Suppose we want the volume per atom of V3Ga3N8 (P-6) to be 13.003 Å³, give or take 0.030 Å³. What biaxial strain in the (0001) plane is needed? Calculations with PBEsol, using Quantum ESPRESSO 7.5, will tell us. We are limited to a fixed set of settings here, namely -2, -1, 0, +1 and +2 %, so no other values can be chosen.

Our first calculation is at 0 %. The result is 12.839 Å³. So far the value is too low. Since stretching a crystal usually gives it more volume, the next setting to try is +1 %, which gives 13.007 Å³. This is near enough to 13.003 Å³, so we stop after two runs. For the record, interpolation between the runs puts exactly 13.003 Å³ at about +0.98 %.